Maximum zone-centre phonon frequency without LO shift screening of crystals that contain copper

Among 16 crystals that contain copper, we look for one whose maximum zone-centre phonon frequency without LO shift equals 233.1 cm⁻¹ within 10.0 cm⁻¹. UPET calculates the maximum zone-centre phonon frequency without LO shift at the PET-OMat-S level for one candidate at a time. Each candidate's mean atomic mass is already known and appears below.

| candidate | structure | mean atomic mass (u) |
|---|---|---|
| AlCoCu | Pmmm | 50 |
| Al4CoCu3 | P3m1 | 45 |
| Zn2CdCuO4 | P3m1 | 46 |
| CdCuS2 | R3m | 60 |
| Co5Ni2Cu | P3m1 | 59 |
| AlNiCu2 | R-3m | 53 |
| Ga2CoCu | Pmn2_1 | 65 |
| CoNiCuMo | I-4m2 | 69 |
| CuAgAs2Se2 | Pmn2_1 | 80 |
| In3Ni2Cu | Cmmm | 88 |
| NiCu3Ag2 | C2/m | 78 |
| Sm2CuS4 | I4/mmm | 70 |
| CdCu3O4 | Pm-3m | 46 |
| Cu2AuSn | P4/mmm | 111 |
| CuAuTe2 | R-3m | 129 |
| CuAgSnBi | Pmm2 | 125 |

Earlier results for crystals that contain copper show that a higher mean atomic mass mostly goes with a lower maximum zone-centre phonon frequency without LO shift. This guides the choice of the next candidate.

Starting with Zn2CdCuO4, we obtain 532.3 cm⁻¹. The result exceeds the target. We move to a higher mean atomic mass and take CuAgSnBi (125 u), which yields 195.6 cm⁻¹. The linear estimate from the last two results points to a mean atomic mass near 116 u. We take Cu2AuSn (111 u), the nearest of those left, and get 169.3 cm⁻¹. The value for Cu2AuSn goes the wrong way despite its mean atomic mass. The rule of thumb has limits, and the search carries on. To raise the value, we pick a crystal with a lower mean atomic mass, In3Ni2Cu at 88 u. It gives 232.0 cm⁻¹. This crystal satisfies the target of 233.1 cm⁻¹ within the tolerance, and the search closes after four runs.